Volume per atom across crystals that contain holmium: finding a suitable candidate

This search covers 13 crystals that contain holmium. The goal is a volume per atom of 19.53 Å³ within 0.50 Å³, and candidates are calculated one after another using PBE in VASP. Each candidate's mean atomic mass is known beforehand and appears in the table below.

\begin{tabular}{lr}
\hline
candidate & mean atomic mass (u) \\
\hline
HoFe4Ge2 (P4\_2/mnm) & 76 \\
HoErAl5Co (R3m) & 66 \\
Ho12Mn2Pb3 (I4/mmm) & 159 \\
Ho3Ga6Co2 (Pmmn) & 94 \\
Ho5Mn2B2C5 (Cmmm) & 73 \\
HoMn2Co3As3 (Cmcm) & 75 \\
HoMn4As12 (Im-3) & 76 \\
HoNi2RhGe2 (Cmmm) & 88 \\
Ho3MnSe6 (Cmc2\_1) & 102 \\
Ho3CrB7 (Cmcm) & 57 \\
HoNi2Sn2 (P4/nmm) & 104 \\
Ho4Al16Ni3 (P4/mmm) & 55 \\
HoCr2Fe4As6 (Cmcm) & 72 \\
\hline
\end{tabular}

Among crystals that contain holmium, a higher mean atomic mass has mostly gone with a larger volume per atom in earlier results, and this guides which candidate to try next. First up is HoNi2RhGe2, with a calculated volume per atom of 15.57 Å³. To bring the value up toward the target, we try a higher mean atomic mass. HoNi2Sn2, at 104 u, gives 19.31 Å³. This crystal falls within the tolerance of the target, so the search ends with it.